For CsYTi2O6 (P4/mmm), the pressure giving a volume per atom of 12.465 Å³, within 0.030 Å³, is located through PBE calculations in Quantum ESPRESSO 7.5. The available settings are limited to 0, 2.5, 5, 7.5 and 10 GPa. No other values can be run.

Run 1 is at 2.5 GPa: 12.265 Å³.

Pressure lowers the volume per atom. As the value is too low, 0 GPa is the next setting to try. It gives 12.445 Å³.

With this result inside the tolerance, the search ends. It took two runs.